Suppose we need the density of BaCaCd4Sb4 (P2/m) to be 5.84 g/cm³, to within 0.01 g/cm³. At which strain along [010] under uniaxial stress does that happen? Calculations with PET-OMat-S in UPET can tell us. In this tutorial, the only settings we can run are 0, +1.5, +3 and +4.5 %.

To begin, a run at +4.5 % yields 5.74 g/cm³. So far the value is too low. Since stretching a crystal usually lowers its density, the next setting should lie on the side this points to, so we try +1.5 %. It gives 5.81 g/cm³.

Next, we draw a straight line through the last two points. It meets the target near +0.2 %, so we run at 0 %, the closest setting, and get 5.84 g/cm³. Here the result matches the target of 5.84 g/cm³ within the tolerance, and the search ends.